We seek the share of Se replaced by S at which Ge2Sn2TeSe3 (Pm) has a lattice parameter b of 4.05 Å, to within 0.01 Å, and we use rev-vdW-DF2 in VASP 6.6.1 to find it. The setting must come from the list 0, 33.3, 66.7 and 100 %, as these are the only values at which a run is possible.

A first calculation at 100 % returns 3.94 Å.

The search begins at one end of the available settings. The result lies below the target, which points the search inward. The run with 33.3 % follows and gives 4.05 Å.

Here the result reaches the target of 4.05 Å within the tolerance, and the search ends.